How strain along [110] under uniaxial stress controls the mean nearest-neighbour distance of BN (zinc blende)

For BN (zinc blende), the mean nearest-neighbour distance depends on strain along [110] under uniaxial stress. Which value gives 1.547 Å, within 0.001 Å? r2SCAN calculations in VASP 6.6.1 decide. We may pick from -3, -2, -1 and 0 %. No other setting can be run.

First try: −3 %. This gives 1.538 Å. We know that stretching a crystal usually moves its atoms apart. The current value is too low. This points to −2 % as the next setting. The result is 1.547 Å. It meets the tolerance. In total the search took two runs.